Selection among crystals that contain hafnium by formation energy

A crystal with a formation energy of -2.9433 eV/atom within 0.1000 eV/atom is sought among 11 crystals that contain hafnium. The calculations, performed one candidate at a time, employ HSE06 in the unnamed plane-wave code. Earlier calculations provide the mean nearest-neighbour distance for every candidate, as summarised in the following table.

| candidate | structure | mean nearest-neighbour distance (Å) |
|---|---|---|
| Hf6Ta2Si2GeC | C2 | 2.6257 |
| HfZnCu2Se4 | I-4 | 2.4699 |
| HfO2 | Pca2_1 | 2.0623 |
| Hf3NbN4 | Pmmm | 2.2181 |
| HfVF6 | Fm-3m | 2.0108 |
| HfMo3N4 | I4/mmm | 2.1460 |
| ZrHf3N4 | Pmmm | 2.2521 |
| ZrHfTi2N4 | Pmm2 | 2.1724 |
| HfCdO3 | R-3 | 2.0842 |
| Hf2TaN | Cmmm | 2.1929 |
| Hf3VCo4 | Im-3m | 2.7192 |

For crystals that contain hafnium, prior data suggest that the mean nearest-neighbour distance and the formation energy rise together: a larger mean nearest-neighbour distance mostly coincides with a higher formation energy. This relation is used to guide the search. The first candidate is HfVF6, with a calculated formation energy of -3.7202 eV/atom. The result being too low, the search proceeds to HfMo3N4, whose mean nearest-neighbour distance of 2.1460 Å is larger. It returns -0.4263 eV/atom. Drawing a straight line through the last two points, the target corresponds to a mean nearest-neighbour distance near 2.0427 Å. Of those left, HfO2 is closest at 2.0623 Å, and its result is -3.6137 eV/atom. The linear estimate based on the preceding two results gives a mean nearest-neighbour distance of roughly 2.0799 Å. We therefore calculate HfCdO3 (2.0842 Å), the closest remaining candidate, and obtain -2.5907 eV/atom. The search thus closes without a result. Within the framework of the guiding rule, the results indicate that the wanted crystal should have a mean nearest-neighbour distance from 2.0623 Å to 2.0842 Å, a range that contains none of the untried candidates. The closest result, obtained for HfCdO3, was -2.5907 eV/atom.